We search 9 crystals that contain phosphorus for one with a minimum direct gap of 6.0 eV to within 0.1 eV. Candidates are calculated one after another using M06-HF in VASP 6.6.1. Relaxation of the crystal structures had been carried out earlier, with r2SCAN. As a guide, the known values of the mean atomic mass are listed below for each candidate.

```
candidate,structure,mean atomic mass (u)
B2PN,Pmc2_1,17
Ga2AsP,R3m,61
InP,zinc blende,73
CuPN2,I-42d,31
Al2PN,Pmc2_1,25
Al2AsP,R3m,40
AlGa2InP4,P-4m2,51
Sn2AsP,R3m,86
Ga2PN,Pmc2_1,46
```

For crystals that contain phosphorus, earlier results indicate that the minimum direct gap is mostly smaller when the mean atomic mass is higher. The search makes use of this. Starting with Al2PN, we obtain a minimum direct gap of 6.2 eV. The result lies above the target. Moving to a higher mean atomic mass, we calculate CuPN2 (mean atomic mass 31 u) and find 11.1 eV. With CuPN2, the value moves away from the target rather than toward it, showing that the mean atomic mass is not the only factor. The search goes on. Since the result is too high, the next candidate should have a higher mean atomic mass. We choose Sn2AsP, with 86 u, and obtain 6.0 eV. This value agrees with the target of 6.0 eV within the tolerance, so this crystal is the one looked for.